We look for the biaxial strain in its plane that gives Bi2S3 (single layer) an electron affinity of 5.539 eV, within 0.030 eV. Each run is an LDA calculation in GPAW 26.7.0. You can run the calculation at -2, -1, 0, +1 and +2 %, but at no other setting.

First we calculate at +1 %. This gives 5.671 eV. This is too high. One run does not show which way to go. So we make a second run at 0 %. It gives 5.535 eV. We are close enough to 5.539 eV now, so we stop. In total we made two runs.